Which of 9 crystals of space group P3m1 has a lattice parameter a of 4.1996 Å, within 0.0400 Å, was determined by calculating the lattice parameter a of the candidates one by one with BLYP in SIESTA 5.4.2.

The following table gives the known mean atomic mass for each candidate.

```
candidate	mean atomic mass (u)
MgTiN2	25.0
Mg2SeS	39.9
MgZn2O3	33.8
Al3NiCu	40.6
ScGaN2	35.7
Al2PN	24.7
MgZrN2	35.9
MgCdS2	50.2
AlB2PN2	17.9
```

Candidates were selected with the help of earlier results for crystals of space group P3m1, which show that a higher mean atomic mass mostly coincides with a larger lattice parameter a.

The calculation for Al2PN, chosen as the first candidate, yielded 3.5523 Å. The result lay below the target. Accordingly, a candidate with a higher mean atomic mass was selected, namely Mg2SeS (39.9 u), which gave 4.2158 Å. With this value, the crystal sought was found, and no further candidates were examined.